## Screening crystals that contain mercury for a target volume per atom

Here is how I searched 10 crystals that contain mercury for a volume per atom of 27.8 Å³, within 0.3 Å³. The runs used PBEsol+D3(BJ) in SIESTA, one candidate at a time. The table lists the mean atomic mass of each candidate. These values were known beforehand.

```
candidate          mean atomic mass (u)
Zn3Hg3Te5S (P3m1)                122.33
ZnHgF4 (Cmmm)                     56.99
Cd2HgS3 (P3m1)                    86.93
Cd3HgSe2S2 (Pmm2)                 94.99
Cd2HgTe3 (P3m1)                  134.70
GaHgSbSe (R3m)                   117.76
Hg3TeS2 (P3m1)                   132.25
MgHgTe2 (I-42d)                  120.02
Cd2HgSe3 (P3m1)                  110.39
GaHgSbS (R3m)                    106.03
```

Earlier results for crystals that contain mercury show that those with a higher mean atomic mass mostly have a larger volume per atom. I used that to pick the next candidate.

I started with Cd2HgTe3, which gave 32.7 Å³. Too high. Next was Cd2HgSe3, with a lower mean atomic mass of 110.39 u. The result was 27.3 Å³. A linear estimate from the last two results points to a mean atomic mass near 112.64 u. The closest remaining candidate is GaHgSbSe (117.76 u). The result was 27.6 Å³. This one fits, so I stopped here.